**Selection of a crystal with a given transverse speed of sound from a set of crystals that contain indium**

A transverse speed of sound of 1.50 km/s, within 0.08 km/s, is sought among 15 crystals that contain indium. For this purpose, the candidates are calculated individually with SevenNet at the SevenNet-0 level.

Earlier calculations provide the volume per atom of every candidate, as summarised in the table below.

| candidate | structure | volume per atom (Å³) |
|---|---|---|
| YAlIn2O6 | R3 | 12.48 |
| AlInSbAs | P3m1 | 29.91 |
| Y2Sc4Al3InN10 | C2/m | 11.47 |
| Ga2InSb3 | Cm | 32.20 |
| GaIn2BAs4 | Pm | 23.31 |
| InAg3 | Cu3Au type | 19.03 |
| AlGaInSb3 | P3m1 | 32.20 |
| Al2In3As5 | Imm2 | 26.99 |
| In2Cd3SnO8 | Cm | 14.92 |
| ScGa2InO6 | P-3m1 | 11.66 |
| In2Os2O7 | Fd-3m | 11.92 |
| ScZnInO4 | R3m | 13.06 |
| In2O3 | R-3 | 14.07 |
| In2Co | I4/mcm | 19.12 |
| In5Sb2P3 | I-4m2 | 30.27 |

Candidates were chosen with reference to earlier results for crystals that contain indium, which show that a larger volume per atom mostly goes with a lower transverse speed of sound. For In2Cd3SnO8, the first candidate, the transverse speed of sound is calculated to be 1.97 km/s. This result is too high, so a crystal with a larger volume per atom is taken next: In2Co, with a volume per atom of 19.12 Å³. It gives 1.50 km/s. As this value lies within the tolerance of the target, the search among the crystals was concluded with this candidate.